Search among 9 gallium-doped crystals that contain selenium for a substitution energy of 1.119 eV, tolerance 0.040 eV. Method: PBE in VASP, one candidate per run. From earlier calculations, the change in volume per atom of every candidate is known. It is listed below.

```
candidate	crystal structure	defect	change in volume (%)
GeSnSe4	I-4	Ga-doped, cell of 30 atoms	-3.19
Sn4SeS7	R3m	Ga-doped, cell of 24 atoms	-2.16
ZnCdSeS	P3m1	Ga-doped, cell of 32 atoms	-0.35
AgSnSe2	R-3m	Ga-doped, cell of 28 atoms	-1.74
Ge2SnTeSe2	P3m1	Ga-doped, cell of 24 atoms	-2.10
ZnCdSe2	R3m	Ga-doped, cell of 28 atoms	-0.06
Zn6SeS5	P3m1	Ga-doped, cell of 36 atoms	1.27
MgZnSe2	R3m	Ga-doped, cell of 28 atoms	0.76
ZnHgTeSe	R3m	Ga-doped, cell of 28 atoms	1.35
```

Earlier results on gallium-doped crystals that contain selenium are used here. In that group, the substitution energy is mostly higher where the change in volume per atom is larger. First candidate: Ga-doped Ge2SnTeSe2. Its substitution energy is 0.202 eV. Below target. Next candidate: Ga-doped Zn6SeS5, whose change in volume per atom is larger at 1.27 %. Result: 1.532 eV. A straight line through the last two results puts the target at a change in volume per atom of about 0.22 %. Of those left, Ga-doped ZnCdSe2 comes nearest (-0.06 %). It gives 0.744 eV. A linear estimate puts the target at about 0.57 % in change in volume per atom. The nearest candidate left is Ga-doped MgZnSe2, with 0.76 %. Result: 1.125 eV. The target was 1.119 eV. This crystal meets it, so the search stops.